Target: volume per atom of YHSe (P-6m2) equal to 16.45 Å³ (tolerance 0.01 Å³). Varied: strain along [11-20] under uniaxial stress. Method: MACE-MPA-0+D3(BJ), MACE. Runs exist for 0, +0.8, +1.6 and +2.4 % only. Other settings are not covered.

A first calculation at 0 % gives 16.38 Å³.

+0.8 % is chosen next. The value so far is too low, and stretching a crystal usually gives it more volume. The run with +0.8 % gives 16.45 Å³.

The result matches 16.45 Å³ within the tolerance. The search ends after two runs.